GaAlN2 (R-3m): finding the strain along [0001] under uniaxial stress that gives the wanted minimum direct gap

The question is at which strain along [0001] under uniaxial stress the minimum direct gap of GaAlN2 (R-3m) reaches 4.157 eV, within 0.007 eV. I answered it with calculations using HSE06@PBE in GPAW. Structures came from an earlier relaxation with PBEsol. The available runs are at -0.8, 0, +0.8 and +1.6 %, and computing at any other setting was not possible.

Starting at 0 %, the result is 4.182 eV. To see which way to go from a value that is too high, a second run at +0.8 % is needed. It gives 4.155 eV. This one is within tolerance: 4.155 eV at +0.8 %. That makes two runs in all. Between the runs, an interpolation puts exactly 4.157 eV at roughly +0.741 %.